We look for the crystal among 11 crystals that contain lanthanum whose bulk modulus is 99 GPa, within 5 GPa, and calculate the bulk modulus of one candidate at a time with PBE in the unnamed code. Previous calculations fix the mean nearest-neighbour distance of every candidate. The table below gathers these results.

```
candidate,structure,mean nearest-neighbour distance (Å)
LaPtBi,half-Heusler,3.02
LaYNb2O8,C2,1.97
La4N2O3,Pnnm,2.41
CaLa2CdAg4,P4/mmm,3.19
LaLuRh6B4,P6/mmm,2.36
LaInPt,P-62m,2.97
KLaSn2O6,P4/mmm,2.21
LaTi2CuO6,P4/mmm,2.09
La2YAlO6,Pm,2.05
KLaHf2O6,P4/mmm,2.23
La2NiS4,I4/mmm,2.63
```

The search draws on a trend among crystals that contain lanthanum: in earlier results, those with a larger mean nearest-neighbour distance mostly show a lower bulk modulus. The first candidate is La2YAlO6, and its bulk modulus is 90 GPa. To raise the result, the next candidate is LaYNb2O8, whose mean nearest-neighbour distance of 1.97 Å is smaller. It gives 101 GPa. With this result, the search has found the crystal it looks for.